# Screening crystals of space group Cc for a given volume per atom

One candidate at a time, PBE calculations in the unnamed plane-wave code give the volume per atom of 9 crystals of space group Cc, until one reaches 12.8 Å³ within 0.7 Å³. The mean atomic mass of each candidate is already known and listed below.

```
candidate  mean atomic mass (u)
Ga2BAs3                    62.5
Al2O3                      20.4
BeCd2Te3                  102.8
ZnBe2O3                    21.9
BeCd2S3                    55.0
Ga2O3                      37.5
Cs                        132.9
AlIn2As3                   80.2
HfTaN3                     80.3
```

Within crystals of space group Cc, earlier results link a higher mean atomic mass to a larger volume per atom in most cases. This points the search to the next candidate.

1. We begin with Cs. Its volume per atom comes out as 116.2 Å³.
2. The result is above the target. We turn to Al2O3, whose mean atomic mass is lower at 20.4 u, and obtain 13.0 Å³.

That settles the search: this crystal is the one wanted.